The aim is to establish the share of P replaced by As for which the band gap of Al3In2P5 (Imm2) lies within 0.020 eV of 0.969 eV. To this end, runs at several settings were made with PBE+D3 in SIESTA 5.4.2. Before these calculations, the structures were relaxed with a different method, PBEsol. It should be understood that results can be obtained solely at 0, 40, 60, 80 and 100 %.

A first calculation at 0 % yields 1.271 eV. The search began at a setting at the edge of the range, where the value proved too high. This leaves settings on a single side, of which 40 % comes next. Its result is 1.097 eV. The direction was right, the distance too small. A run at 80 %, beyond the last setting, gives 0.981 eV. The target is reached at 80 %, with 0.981 eV. A total of three runs was needed.